The question is what thickness of a film with (010) faces brings the density of states near the Fermi level of Ta3CN2 (Amm2) to 0.51 states/eV per atom, give or take 0.03 states/eV per atom. It is settled by WC calculations in SIESTA 5.4.2. The structures used here were relaxed in advance at the PBEsol level. The available settings are 4.6, 9.2, 13.7 and 18.3 Å, and no others.

At 4.6 Å, the first calculation gives 1.00 states/eV per atom. Since the first run sat at the edge of the available settings and its value was too high, the remaining settings all lie on one side. Of these, 13.7 Å is tried next and gives 0.37 states/eV per atom. With the target between the results at 4.6 Å and 13.7 Å, the run at 9.2 Å comes next and gives 0.49 states/eV per atom. The result is within the tolerance. The search is complete after three runs.